### Which pressure brings LiICl2 (R-3m) to the target density?

This part looks for the pressure that gives LiICl2 (R-3m) a density of 3.10 g/cm³, within 0.04 g/cm³. All runs use PBE+D3(BJ) in GPAW. We can only run the calculation at 0, 1.5, 3 and 4.5 GPa.

The first run, at 0 GPa, gives 2.74 g/cm³.

The value so far is too low. Since pressure raises the density, the next setting to try is 1.5 GPa, which gave 3.08 g/cm³. That is within the tolerance, so the search stops here.